**Worked example: which of the crystals that contain silicon has the wanted density**

Exercise: search 10 crystals that contain silicon for a density of 4.604 g/cm³. The tolerance is 0.200 g/cm³. We calculate one candidate at a time with r2SCAN in VASP. Each candidate's mean atomic mass is given below. These values are known before the search begins.

| candidate | structure | mean atomic mass (u) |
|---|---|---|
| Si5GeSn2C4 | Pm | 42 |
| Co2PtRu2Si10 | R3m | 53 |
| WMoSi2Ge2 | Amm2 | 80 |
| TiMoSiC | R3m | 46 |
| SiC | C2 | 20 |
| LaSiGe | I-4m2 | 80 |
| Si2Sn3 | Cm | 82 |
| PtRuSiGe | Pmn2_1 | 99 |
| NiPdSiGe | Pmn2_1 | 66 |
| Ti6Nb2Si7Ge | Pmmm | 46 |

For crystals that contain silicon, earlier results link the mean atomic mass to the density. A higher mean atomic mass mostly comes with a higher density. The search follows this trend.

The search begins with WMoSi2Ge2, which gives 9.361 g/cm³.

We are above the target. We therefore move to a lower mean atomic mass. The candidate Si5GeSn2C4 has 42 u and gives 4.593 g/cm³.

The value matches the target within the tolerance. This crystal is the one sought, found after two runs.